For YCoIr4 (Cmmm), the task is to locate the pressure that gives a density of 16.416 g/cm³, with a tolerance of 0.030 g/cm³. The runs are done with PBEsol in VASP. We cannot choose the setting freely, because runs are possible only at 0, 2.5, 5 and 10 GPa.

The search begins at 0 GPa, where the value is 15.799 g/cm³. As pressure raises the density, and the present value is too low, the search moves towards 2.5 GPa. With this setting we obtain 15.960 g/cm³. The linear estimate from the last two runs is about 9.6 GPa. The nearest available setting is 10 GPa, and there the value is 16.410 g/cm³. This is within the tolerance of the target, so the search ends here.